Calculations with PBE in the unnamed code are used to determine the biaxial strain in the (100) plane at which the density of Li2PdO2 (Immm) equals 4.688 g/cm³, within a tolerance of 0.010 g/cm³. The setup permits calculations at 0, +1, +2 and +3 %, and no other values can be chosen.

The run at 0 % serves as a starting point and gives 4.758 g/cm³. The value obtained so far is too high. Since stretching a crystal usually lowers its density, the next run uses +1 %, which gives 4.688 g/cm³. This result lies within the tolerance of the target, and the search ends here.